### Searching crystals that contain indium for a given maximum zone-centre phonon frequency without LO shift

Among 16 crystals that contain indium, I searched for a maximum zone-centre phonon frequency without LO shift of 297.3 cm⁻¹ within 20.0 cm⁻¹, running PBEsol in VASP 6.6.1 for one candidate at a time. Known bulk moduli from earlier calculations, per candidate:

| candidate | structure | bulk modulus (GPa) |
|---|---|---|
| AlIn2P3 | Imm2 | 73 |
| InAlN2 | Cm | 165 |
| TiIn | P4/mmm | 109 |
| In2Co | I4/mcm | 56 |
| In5As4P | Imm2 | 58 |
| GaInB2N4 | I-4 | 246 |
| Ga4InP5 | Cm | 81 |
| YInN2 | P-4m2 | 123 |
| AlInO3 | Imma | 197 |
| Ga2InP3 | I-4m2 | 78 |
| InCu2Sn | P-6m2 | 91 |
| InBAs2 | R3m | 72 |
| ZnIn2Se4 | I-4 | 34 |
| ScInO3 | P3m1 | 152 |
| GaInO3 | R-3 | 189 |
| CaInAs | P6_3/mmc | 44 |

For crystals that contain indium, previous results show a trend: higher bulk modulus, mostly higher maximum zone-centre phonon frequency without LO shift. The choice of candidates follows it.

ScInO3 first: 559.5 cm⁻¹.

Too high, so next a crystal with a lower bulk modulus: InBAs2 (72 GPa), which gives 621.5 cm⁻¹.

InBAs2 breaks the expected trend, which shows that bulk modulus does not account for everything. Since the value is too high, a lower bulk modulus is needed. ZnIn2Se4, with 34 GPa, gives 215.7 cm⁻¹.

Fitting a line through the last two results gives a bulk modulus of roughly 42 GPa. Of the remaining crystals, CaInAs comes closest with 44 GPa, and gives 219.8 cm⁻¹.

The result is too low. In5As4P, whose bulk modulus is 58 GPa and so higher, gives 306.7 cm⁻¹.

This crystal meets the target within the tolerance. Total: five runs.